To find the strain along [100] under uniaxial stress giving W2TeO9 (Cmmm) a density of 5.89 g/cm³ (tolerance 0.01 g/cm³), a series of PBE calculations was run in the unnamed plane-wave code. Settings other than -3.6, -2.4, -1.2 and 0 % cannot be run.

Run 1 at 0 % gives 5.84 g/cm³.

Stretching a crystal usually lowers its density, and the value so far is too low. The next run accordingly uses -2.4 % and yields 5.95 g/cm³.

A linear estimate from the last two points puts the target near -1.1 %. The run at -1.2 %, the closest available setting, gives 5.90 g/cm³.

This meets the target of 5.89 g/cm³ within the tolerance, and the search stops here.